## Determination of the biaxial strain in the (0001) plane at which V3In3N8 (P-6) attains a target mean nearest-neighbour distance

The question addressed was at which biaxial strain in the (0001) plane the mean nearest-neighbour distance of V3In3N8 (P-6) attains 1.8509 Å, within 0.0004 Å. It was answered by PBE calculations performed with VASP 6.6.1. Runs are available at -2.4, -1.6, -0.8 and 0 % only.

At 0 %, a value of 1.8592 Å was obtained in the first run. So far the result is too high. It is known that stretching a crystal usually moves its atoms apart. Accordingly, -0.8 % is chosen as the next setting, and 1.8560 Å is obtained.

The last two results, joined by a straight line, place the target at about -2.08 %. At -2.4 %, the nearest setting available, 1.8506 Å was obtained. With 1.8506 Å at -2.4 %, the target of 1.8509 Å is met. The search required three runs.

The following table lists every run in the sequence in which it was carried out.

```
strain (%)	mean nearest-neighbour distance (Å)
0	1.8592
-0.8	1.8560
-2.4	1.8506
```